We want the strain along [001] under uniaxial stress at which LaTa3O9 (C2/m) has a transverse strain of 0.6 %, within 0.1 %. The calculations for this are done with PBEsol in VASP 6.6.1. The available settings are -1.6, -0.8, +0.8 and +1.6 %, and runs can only be done at these values.

For a start, we try +0.8 %, which gives −0.3 %. The current result is too low. We can use what we know, namely that a crystal that is stretched in one direction usually shrinks across it, to pick −0.8 % as the next setting. It gives 0.3 %. The linear estimate from the last two runs is about −1.60 %. The closest setting we can use is −1.6 %, which gives 0.6 %. This falls within the tolerance, so the search is finished.